### Tuning the minimum direct gap of ZnBeTeSe (P3m1) by biaxial strain in the (0001) plane

At which biaxial strain in the (0001) plane does the minimum direct gap of ZnBeTeSe (P3m1) reach 2.101 eV, within 0.008 eV? HSE06@PBE calculations in GPAW are used to find out. Before these calculations, the structures were relaxed with PBEsol. Runs are restricted to -1.5, -0.75, 0, +0.75 and +1.5 %, with no intermediate settings possible.

We start at −1.5 % and obtain 2.269 eV. Too high a value from the first run, made at the outermost setting, leaves one side to search. Running −0.75 % next yields 2.241 eV. The direction is right, so the search continues further, to +0.75 %, and obtains 2.157 eV. The last two runs, joined by a straight line, point to about +1.75 %. At +1.5 %, the nearest setting available, the result is 2.105 eV. The tolerance is met, and the search concludes.

Below is a list of all runs, from first to last.

```
strain (%)  minimum direct gap (eV)
−1.5                          2.269
−0.75                         2.241
0.75                          2.157
1.5                           2.105
```